# Finding the volume per atom that gives P (diamond) a wanted pressure

We want the pressure of P (diamond) to be -10.6 GPa, within 0.9 GPa, and vary the volume per atom to get there. The calculations use r2SCAN in the unnamed code. The calculations are limited to 17.544, 18.341, 19.994, 20.865, 21.531, 22.328 and 31.434 Å³, and no other settings are possible.

At 18.341 Å³ the result is 4.6 GPa. Current value: too high. Because a smaller volume means a higher pressure, the search moves toward 19.994 Å³. Result: 0.0 GPa. A linear estimate through the two latest runs points to about 23.80 Å³. Taking the nearest setting, 22.328 Å³, we obtain -4.2 GPa.

The direction was right but the step too small. A run at 31.434 Å³ gives -11.0 GPa. With this, the target -10.6 GPa is met within the tolerance. The search is complete. If the runs are interpolated, the value -10.6 GPa is reached at roughly 30.898 Å³.